# Among crystals that contain lead: a crystal with a target band gap

Among 8 crystals that contain lead, the one with a band gap of 0.87 eV, within 0.10 eV, is sought. The band gap is calculated for one candidate at a time, with rSCAN in VASP. The crystal structures were relaxed beforehand with PBE. This is a different method. The mean atomic mass of each candidate is available beforehand. It is shown here.

| candidate | structure | mean atomic mass (u) |
|---|---|---|
| PbSe | rock salt | 143 |
| Zr3Hf2Pb5O15 | R3m | 76 |
| ZnPbSe2 | P3m1 | 108 |
| Pb4TeS3 | C2/m | 132 |
| Pb4As | I4/mmm | 181 |
| HfSnPb2O6 | P4/mmm | 81 |
| Ag2PbO2 | C2/c | 91 |
| ZnPbSeS | Pmm2 | 96 |

Earlier results for crystals that contain lead show that those with a higher mean atomic mass mostly have a smaller band gap. This is used to guide the choice.

The search begins with Zr3Hf2Pb5O15. It gives 3.48 eV. The value is too high. The next candidate, PbSe, has a higher mean atomic mass (143 u). For it, 0.70 eV is obtained. A linear estimate points to a mean atomic mass of about 139 u. Among the remaining crystals, Pb4TeS3 is closest (132 u). For it, 0.84 eV is found. This crystal is accordingly the one looked for, and no further crystals are examined.